Hydrogen interstitials in crystals that contain nitrogen screened by defect formation energy

Which of 10 hydrogen interstitials in crystals that contain nitrogen had a defect formation energy of 1.070 eV, to within 0.080 eV, was determined by calculating one candidate at a time with PBEsol in GPAW 26.7.0. Values of the maximum shift of a host atom, taken from earlier calculations, were available for all candidates and are listed below.

| candidate | crystal structure | defect | max. shift of a host atom (Å) |
|---|---|---|---|
| InN | rock salt | H interstitial, cell of 33 atoms | 0.230 |
| HfSi4GeN8 | I-4 | H interstitial, cell of 29 atoms | 0.334 |
| SiGe3Sn2N8 | Pm | H interstitial, cell of 29 atoms | 0.700 |
| Si5GeN8 | R-3m | H interstitial, cell of 29 atoms | 0.128 |
| Si3Ge3N8 | R3 | H interstitial, cell of 29 atoms | 0.193 |
| SiGe4SnN8 | Pm | H interstitial, cell of 29 atoms | 0.840 |
| Ge2SiN4 | Cc | H interstitial, cell of 29 atoms | 0.119 |
| MgGeN2 | R-3m | H interstitial, cell of 29 atoms | 0.280 |
| Si2GeN4 | Cc | H interstitial, cell of 29 atoms | 0.127 |
| Si3N4 | I-43d | H interstitial, cell of 29 atoms | 0.090 |

In earlier results for hydrogen interstitials in crystals that contain nitrogen, those with a larger maximum shift of a host atom had mostly shown a lower defect formation energy. The candidates were selected on this basis.

The H interstitial in Si3Ge3N8 was calculated first and gave 2.249 eV.

This was too high, so a crystal with a larger maximum shift of a host atom came next: the H interstitial in SiGe3Sn2N8, with 0.700 Å. It gave 0.884 eV.

A result that low called for a smaller maximum shift of a host atom. The next candidate, the H interstitial in HfSi4GeN8, with a maximum shift of a host atom of 0.334 Å, gave 1.117 eV.

With this result, the crystal that had been sought was found after three runs.